The aim is the strain along [110] under uniaxial stress at which AlSb (zinc blende) has a volume per atom of 30.11 Å³, to within 0.02 Å³. Calculations use PBE in GPAW. The choice is limited to -1.6, -0.8, 0, +0.8 and +1.6 %, since calculations are possible at these settings and at no others.

The first run, at 0 %, gives 30.06 Å³.

It is known that stretching a crystal usually gives it more volume. Because the current value is too low, the next run used +1.6 % and obtained 30.30 Å³.

The results at 0 % and +1.6 % bracket the target. A run at +0.8 % gives 30.18 Å³.

No setting reaches the target. The neighbouring settings 0 % and +0.8 % bracket 30.11 Å³, but neither result is within the tolerance. The closer one is 0 %, at 30.06 Å³, and a straight line between the two results would reach the target at about +0.33 %.

All runs are collected in the following table in the order they were carried out.

```
strain (%)  volume per atom (Å³)
0                          30.06
1.6                        30.30
0.8                        30.18
```